## The pressure at which Rh (fcc) reaches a chosen mean nearest-neighbour distance

At which pressure does Rh (fcc) have a mean nearest-neighbour distance of 2.659 Å, within 0.001 Å? To find out, we run MEAM calculations in LAMMPS at several settings. Here the available settings are 0, 3, 6 and 9 GPa, and results exist for no others.

We begin at 0 GPa and obtain 2.687 Å. We know that pressure usually brings the atoms closer together. With the value so far too high, this tells us to continue with 3 GPa, and that run yields 2.677 Å.

Drawing a straight line through the last two results, we expect the target near 8.4 GPa. We therefore run at 9 GPa, the closest available setting, and obtain 2.659 Å. The result agrees with 2.659 Å to within the tolerance, and no further runs are needed.